**Thickness of a film with (110) faces and the minimum direct gap of InSb (zinc blende)**

This search determines the thickness of a film with (110) faces that brings the minimum direct gap of InSb (zinc blende) to 1.32 eV (tolerance 0.05 eV). Each run is an LDA calculation in the unnamed plane-wave code. Runs are available only at 4.6, 9.1, 13.7 and 18.2 Å.

At 13.7 Å, the starting point, the result is 0.50 eV. This is too low, and one run does not show which way to go, so a second run is made at 9.1 Å. It gives 0.79 eV.

The change was in the right direction but too small. Going further, to 4.6 Å, gives 1.30 eV. The search is complete after three runs, since this value is within the tolerance.